Goal for ScSe (rock salt): find the share of Sc replaced by Pb at which its volume per atom reaches 19.62 Å³, within 0.40 Å³. We calculate this with PBEsol in Quantum ESPRESSO 7.5. The available settings are limited to 0, 25, 50, 75 and 100 %, and the answer must be sought among these.

Run 1 at 75 % gives 26.48 Å³. Above target. A second run at 50 % should show the direction. It gives 24.26 Å³.

That moved toward the target but fell short, so a run further on at 25 % gives 21.93 Å³. Going by a linear estimate, about 0 %. The nearest setting is 0 %, giving 19.60 Å³. Close enough to 19.62 Å³, so we're done.